# Exercise: setting the in-plane stress of CoNiRuSi6 (P3m1) by changing the biaxial strain in the (0001) plane

Using LDA in VASP 6.6.1, we search for the biaxial strain in the (0001) plane at which the in-plane stress of CoNiRuSi6 (P3m1) equals −2.7 GPa within 0.2 GPa. You can only run the calculation at the following settings: -1.5, -0.75, +0.75 and +1.5 %.

The first run, at −0.75 %, gives −2.2 GPa.

At this point the result is too high, and more stretching needs more tensile stress. The search therefore continues with −1.5 %, which yields −2.7 GPa. This is within the tolerance, so the search ends here.